We determine at what share of Ga replaced by Al the volume per atom of Ga4AsP3 (Cm) comes to 21.04 Å³ within a tolerance of 0.01 Å³. The calculations are carried out with r2SCAN in the unnamed code. Only the settings 0, 25, 50, 75 and 100 % are admissible in the runs, which means that the search proceeds over these values alone.

The search opens with a run at 50 %, which gives 20.98 Å³. The result lies below the target. One run alone does not reveal the direction in which to move, so we try 100 % next and obtain 21.11 Å³. Fitting a straight line to the last two results suggests a setting of about 73 %. The run at 75 %, which is closest to this estimate, gives 21.04 Å³. This lies within the tolerance around the target of 21.04 Å³, so the search ends here after three runs.

The runs described above are listed in the table below in the order in which they were carried out.

```
share replaced (%)	volume per atom (Å³)
50	20.98
100	21.11
75	21.04
```